The task is to find the biaxial strain in the (001) plane at which the in-plane stress of Ag (fcc) reaches 0.4 GPa, within 0.1 GPa. Calculations with LDA in SIESTA answer it. The search is limited to -1.5, -0.75, +0.75 and +1.5 %. Runs cannot be made at any other setting.

The opening run uses -0.75 %. It yields -0.8 GPa. So far the result is too low. Since more stretching needs more tensile stress, the search moves to +1.5 %. That run gives 1.2 GPa.

A linear estimate from the last two runs points to about +0.60 %. The closest setting that can be used is +0.75 %. The result there is 0.4 GPa. This lies within the tolerance. The search took three runs.